10 crystals of space group Cmmm. Looking for a density of 7.35 g/cm³ (within 0.20 g/cm³). One calculation per candidate, PBEsol in GPAW 26.7.0. Mean atomic mass for all candidates, known beforehand:

| candidate | mean atomic mass (u) |
|---|---|
| CaZnF4 | 30.24 |
| Ca3ZnF8 | 28.13 |
| InCu2Sn | 90.16 |
| MnMo | 75.44 |
| TiPbO4 | 53.18 |
| In3CoNi2 | 86.80 |
| ZrHfCo4Ge4 | 79.60 |
| Al4CuPt | 61.09 |
| TaNb3O8 | 48.97 |
| TiNbSi2 | 49.24 |

Among crystals of space group Cmmm, earlier results link a higher mean atomic mass to a higher density in most cases. The choice follows this.

Run 1 is InCu2Sn. Its density comes out at 8.65 g/cm³.

Too high. Next comes MnMo, whose mean atomic mass is lower at 75.44 u. Its result is 9.47 g/cm³.

Result for MnMo went the wrong way. Mean atomic mass alone does not decide it. Continuing. Over target, so lower mean atomic mass next. Candidate TiPbO4, mean atomic mass 53.18 u. Result: 7.27 g/cm³.

So this crystal meets the target of 7.35 g/cm³. Search finished after three runs.